This search goes through 9 single layers, calculating the ionisation energy of each in turn with r2SCAN+D4 in VASP 6.6.1, until one reaches 5.649 eV within 0.100 eV. Before the calculations, each structure was relaxed with PBE+D3(BJ). Known values of the band gap, from earlier calculations, for each candidate:

<table>
<tr><th>candidate</th><th>band gap (eV)</th></tr>
<tr><td>Bi4BrCl3O4</td><td>3.075</td></tr>
<tr><td>Bi4Te3S3</td><td>0.723</td></tr>
<tr><td>Bi2Se3</td><td>1.275</td></tr>
<tr><td>Al2SeS</td><td>2.392</td></tr>
<tr><td>Sb2S3</td><td>0.969</td></tr>
<tr><td>LiIO4</td><td>3.103</td></tr>
<tr><td>Bi2Te3</td><td>1.368</td></tr>
<tr><td>Bi2S3</td><td>1.456</td></tr>
<tr><td>MgCl2</td><td>7.024</td></tr>
</table>

Among single layers, earlier results show that a larger band gap mostly goes with a higher ionisation energy, and the choice follows this.

With Sb2S3 as the starting point, the result is 5.958 eV. That is too high, so a crystal with a smaller band gap is next: Bi4Te3S3, whose band gap is 0.723 eV. It gives 5.663 eV. This crystal is the one sought, matching 5.649 eV. The search ends after two runs.